# Finding a target minimum direct gap among crystals of space group Pnma

This page records a search among 10 crystals of space group Pnma for a minimum direct gap of 1.16 eV, within 0.05 eV. Each candidate is calculated in turn with r2SCAN+D3(BJ) in VASP.

From earlier calculations, the following values of formation energy are available for the candidates:

```
candidate,formation energy (eV/atom)
AsSI,-0.326
BiSCl,-0.841
Se2C,0.661
HgSe,-0.203
BiSI,-0.649
SbSI,-0.531
Te2C,1.116
Sb2S3,-0.376
Sb2Te3,-0.099
CO2,-1.350
```

Among crystals of space group Pnma, a higher formation energy has mostly been found together with a smaller minimum direct gap in earlier results. The choice of the next candidate was guided by this.

A first calculation for CO2 yields 7.35 eV.

The value lies above the target, and a candidate with a higher formation energy is taken: Se2C (0.661 eV/atom), which gives 2.47 eV.

With the result above the target, Te2C is calculated next, as its formation energy of 1.116 eV/atom is higher. This yields 1.16 eV.

This crystal matches the target of 1.16 eV within the tolerance and is taken as the result of the search.